Among 10 crystals that contain tin, one with a density of 11.836 g/cm³ is sought. The tolerance is 0.200 g/cm³. Calculations use r2SCAN in the unnamed code and cover one candidate per run. The table lists the known mean atomic mass of each candidate.

| candidate | mean atomic mass (u) |
|---|---|
| Zr4Ni3PdSn4 (P-43m) | 94 |
| Co2Ni2Si7Sn (Fmm2) | 46 |
| ZnSnAsP (I2_12_12_1) | 72 |
| Si5GeSn2 (Cm) | 56 |
| Li2MgSn (P4/mmm) | 39 |
| Ba3Zr2SnO9 (Cmmm) | 57 |
| Cs3Sn2PbBr9 (P-3m1) | 104 |
| Sn4C3O (R-3m) | 66 |
| Hf5CuSn3 (P6_3/mcm) | 146 |
| Sn3TeS2 (P-3m1) | 91 |

Earlier results for crystals that contain tin show a trend. Those with a higher mean atomic mass mostly have a higher density. This guides the choice of candidates. Run 1: Cs3Sn2PbBr9. Result: 4.290 g/cm³. The result falls short. The search moves to a higher mean atomic mass. The candidate is Hf5CuSn3, at 146 u. The result is 11.887 g/cm³. Its value meets the target of 11.836 g/cm³ within the tolerance. The search stops with this crystal.